The task is to find, among 8 crystals of four elements, one whose formation energy is −2.466 eV/atom to within 0.070 eV/atom. Each candidate is calculated in turn with r2SCAN+rVV10 in the unnamed code. We start from known values. The volume per atom of each candidate has been calculated before, and the table shows the results.

| candidate | structure | volume per atom (Å³) |
|---|---|---|
| Al8Te2Se3S3 | P3m1 | 25.2 |
| In2CdGeO4 | P-3m1 | 15.0 |
| ZrNbPb2O6 | Fm-3m | 13.8 |
| TiTaTe2Se2 | P-6m2 | 24.9 |
| GaIn3Se3S | Pm | 27.3 |
| SrCuSO | Cmcm | 18.6 |
| LaBiSe2O | P4/nmm | 24.9 |
| Sc3AlGa4O12 | P1 | 11.2 |

Earlier calculations on crystals of four elements show that the formation energy mostly increases with the volume per atom. This rule, which we apply only to crystals of four elements, guides the choice. A calculation for Sc3AlGa4O12 comes first and yields −2.893 eV/atom. The value falls short, which points to a crystal with a larger volume per atom. For ZrNbPb2O6 (volume per atom 13.8 Å³) the calculation yields −2.458 eV/atom. This crystal meets the requirement, and we stop here after two runs.